Of 14 crystals of three elements, the aim was to identify one with a formation energy of -2.208 eV/atom, to within 0.100 eV/atom. The formation energy was obtained with PBE+U in VASP 6.6.1, candidate by candidate. Each candidate's mean atomic mass was available in advance and is shown in the table below.

| candidate | structure | mean atomic mass (u) |
|---|---|---|
| Mn3Fe2O6 | P1 | 33.9 |
| Lu3CrO6 | Cmc2_1 | 67.3 |
| CoCu2F5 | C2/c | 35.1 |
| EuBe4Co4 | P4_2/nmc | 47.1 |
| Eu4Fe3C6 | R-3m | 65.2 |
| KCo4F13 | I-4 | 29.0 |
| Co5RuO8 | Cm | 37.4 |
| Gd5Al2Ga | I4/mcm | 113.7 |
| Fe2Sb2O7 | I4_1/amd | 42.5 |
| Cr4Ru2O11 | C2/m | 34.5 |
| MnAg2F5 | C2/c | 45.7 |
| Fe2PbO3 | P2_1/m | 61.1 |
| CaVF7 | P2_1/m | 24.9 |
| GdZn2Al | R-3m | 78.7 |

The choice was guided by earlier results for crystals of three elements, in which a higher mean atomic mass mostly went with a higher formation energy.

1. The calculation for GdZn2Al, the first candidate, gave -0.320 eV/atom.
2. Since the result was too high, the next candidate was chosen with a lower mean atomic mass. This was Co5RuO8 (37.4 u), which gave -1.351 eV/atom.
3. As the result lay above the target, CaVF7 was taken next for its lower mean atomic mass of 24.9 u, and it gave -3.220 eV/atom.
4. A linear estimate from the last two results put the target near a mean atomic mass of 31.7 u. The closest remaining candidate was Mn3Fe2O6 (33.9 u), which gave -1.747 eV/atom.
5. Based on a linear estimate from the last two results, the target corresponded to a mean atomic mass of about 31.1 u. Next came KCo4F13, the nearest remaining candidate (29.0 u), which gave -2.181 eV/atom.

This crystal therefore matched the target of -2.208 eV/atom, and the search was complete after five runs.